Among 9 crystals that contain magnesium, we looked for one with a minimum direct gap of 4.37 eV, within 0.30 eV. The minimum direct gap was calculated with QSGW in VASP 6.6.1, candidate by candidate. The geometries came from an earlier relaxation with r2SCAN.

For each candidate, the mean atomic mass was known in advance. The table gives it.

```
candidate,mean atomic mass (u)
MgO (rock salt),20
Mg2TaAlO6 (Fm-3m),35
MgWN2 (P6_3/mmc),59
MgTe (NiAs type),76
MgF2 (rutile),21
MgTe (wurtzite),76
MgMoN2 (P6_3/mmc),37
Mg2SeS (P-4m2),40
Ca2MgO3 (P-3m1),25
```

Earlier results for crystals that contain magnesium showed a pattern. Those with a higher mean atomic mass mostly had a smaller minimum direct gap. This guided the choice.

1. First came MgMoN2. Its minimum direct gap was 2.39 eV.
2. The result was below the target. We chose Ca2MgO3, whose mean atomic mass was lower at 25 u. It gave 7.79 eV.
3. We drew a straight line through the last two results. It reached the target at a mean atomic mass of about 33 u. The closest remaining candidate was Mg2TaAlO6 (35 u). It gave 4.32 eV.

The crystal matched the target. We stopped here.